Runs with WC in GPAW are used to pin down the biaxial strain in the (0001) plane at which the volume per atom of LaLuO3 (P3m1) equals 14.21 Å³, to within 0.02 Å³. Worth bearing in mind that runs are limited to -2, -1, 0, +1 and +2 %.

A first calculation at 0 % comes out at 14.33 Å³. Because stretching a crystal usually gives it more volume, and the current value is too high, -2 % is the setting to try next. It gives 14.08 Å³.

A straight line through the last two runs reaches the target at about -1.0 %. The nearest setting available is -1 %, which gives 14.21 Å³. Inside the tolerance, so no further runs are needed. Three runs in all.